**Which of the crystals that contain selenium meets a target density**

Which of 13 crystals that contain selenium has a density of 6.16 g/cm³, within 0.10 g/cm³? The density is calculated with PBE in VASP, one candidate at a time.

Each candidate's mean atomic mass is already available. Here they are.

```
candidate     structure  mean atomic mass (u)
Fe3Se2S        P6_3/mmc                  59.6
MnZnTeSe           P3m1                  81.7
WSeO2            P4/mmm                  73.7
ScInSe3        P6_3/mmc                  79.3
Mg2ZnCd3Se5S       P3m1                  73.2
MgSe                R3m                  51.6
Ge2Sb2Se2S3          Cm                  71.4
LuTa2AlSe8           Cm                  99.6
ZrTaNbSe6          P3m1                  93.2
Cu2MoSnSe6           R3                  81.6
In2Se3               Cc                  93.3
MgZn2CdSe2S2       Cmm2                  61.2
Sn2Pb2TeSeS2         Pm                 115.3
```

For crystals that contain selenium, earlier data suggest the mean atomic mass and the density mostly rise together: a higher mean atomic mass usually means a higher density. This steers the search.

We start with In2Se3. Its density comes out at 4.96 g/cm³.

That is too low, so a crystal with a higher mean atomic mass is next: Sn2Pb2TeSeS2, whose mean atomic mass is 115.3 u. It gives 6.58 g/cm³.

That is too high, so a crystal with a lower mean atomic mass is next: LuTa2AlSe8, whose mean atomic mass is 99.6 u. It gives 6.17 g/cm³.

This crystal meets the target, so the search is done.